## Selecting crystals of space group P2/m by effective electron mass

The target is an effective electron mass of 0.20 mₑ, within 0.03 mₑ, among 12 crystals of space group P2/m. Each candidate is calculated in turn with PBEsol, using SIESTA 5.4.2. The table lists the band gap for each candidate, known from earlier calculations.

| candidate | band gap (eV) |
|---|---|
| HfSi2GeO8 | 1.81 |
| NaSbTeSe | 0.54 |
| ZrSi3O8 | 1.21 |
| Zr3GeO8 | 2.11 |
| TiSi3O8 | 1.15 |
| Ti3GeO8 | 1.51 |
| Mg3Zn3N4 | 0.97 |
| Ca3Mg3N4 | 0.37 |
| ZrSi2GeO8 | 1.34 |
| Ti3SiO8 | 1.44 |
| YSc2InN4 | 0.68 |
| Y2ScGaN4 | 0.41 |

For crystals of space group P2/m, earlier results show that the effective electron mass is mostly larger where the band gap is larger. This rule guides which candidate comes next.

Starting with TiSi3O8 gives 1.09 mₑ. Since the result exceeds the target, Ca3Mg3N4 follows, its band gap being smaller at 0.37 eV. The result is 0.13 mₑ. From a linear estimate the target lies near a band gap of 0.43 eV. Among the candidates left, Y2ScGaN4 at 0.41 eV is closest. It returns 0.20 mₑ. That value meets the target of 0.20 mₑ, so this crystal is the one looked for.